## Search for the biaxial strain in its plane that gives GeS (single layer) the wanted band gap

Using GPAW with HSE06@PBE, a series of runs for GeS (single layer) was made to locate the biaxial strain in its plane that gives a band gap of 2.15 eV to within 0.02 eV. The geometries used here come from an earlier relaxation with PBEsol. At -1.2, 0, +1.2 and +2.4 %, and at no other setting, runs could be performed.

A value of 1.66 eV is obtained in the first run, at -1.2 %. Here the opening run sat at a limit of the range and came out too low. The search therefore turns to the remaining side, where +1.2 % gives 2.07 eV.

Still short of the target, the search continues further on at +2.4 %, where the result is 2.15 eV. With this value inside the tolerance, the search is complete.